Which of 11 crystals that contain indium has a band gap of 1.73 eV, to within 0.07 eV? To answer this, the band gap is calculated for individual candidates in turn, using WC in GPAW. The geometries were taken from an earlier relaxation with PBE. The table below lists the known mean atomic mass for each candidate.

<table>
<tr><th>candidate</th><th>mean atomic mass (u)</th></tr>
<tr><td>Al4In4P7N (Cm)</td><td>49.88</td></tr>
<tr><td>AlGaInP3 (P3m1)</td><td>50.74</td></tr>
<tr><td>Al2InSb2As (P3m1)</td><td>81.20</td></tr>
<tr><td>In8AuPd (C222)</td><td>122.20</td></tr>
<tr><td>In2TlSbS4 (I-42m)</td><td>85.50</td></tr>
<tr><td>Al3InP4 (P-43m)</td><td>39.96</td></tr>
<tr><td>Ga2InN3 (R3)</td><td>49.38</td></tr>
<tr><td>YAl2InN4 (Cm)</td><td>39.21</td></tr>
<tr><td>InAlN2 (P3m1)</td><td>42.45</td></tr>
<tr><td>InNiAg (P6_3/mmc)</td><td>93.79</td></tr>
<tr><td>Ga2InSb3 (Imm2)</td><td>103.26</td></tr>
</table>

Earlier results for crystals that contain indium show that those with a higher mean atomic mass mostly have a smaller band gap. This guides the choice of the next candidate. Starting with InAlN2, the calculation yields a band gap of 0.27 eV. To raise the result, the next crystal has a lower mean atomic mass: YAl2InN4, at 39.21 u. Its calculation gives 1.69 eV. The search is therefore complete, with this crystal as the result after two runs.